The pressure at which Si3C (P3m1) reaches a given change in volume per atom

This part of the data set asks at which pressure the change in volume per atom of Si3C (P3m1) reaches -6.174 %, within 0.200 %. The answer comes from calculations with PBEsol in VASP 6.6.1. The settings covered by the runs are 1.5, 3, 4.5 and 6 GPa. No other settings can be checked with this data.

A first run is made at 4.5 GPa. It gives -4.561 %. The result lies above the target. To learn which way to go, a second run is made at 3 GPa, giving -3.277 %.

A straight line through the last two runs reaches the target at about 6.4 GPa. The nearest available setting is 6 GPa, which gives -6.113 %. This is within the tolerance, and the search ends after three runs.